# Which biaxial strain in the (11-20) plane gives the density we want for CaCu5 (P6/mmm)

Goal: find the biaxial strain in the (11-20) plane that brings the density of CaCu5 (P6/mmm) to 6.48 g/cm³, give or take 0.01 g/cm³. Method: PET-OMat-S, code: UPET. The setup allows runs at -0.5, 0, +0.5 and +1 % and at nothing in between.

At 0 % the result is 6.54 g/cm³.

The current result is too high. It helps to recall that stretching a crystal usually lowers its density. Following that, we moved to +1 %, with a result of 6.48 g/cm³. The result lies within the tolerance, and we stop the search at this point.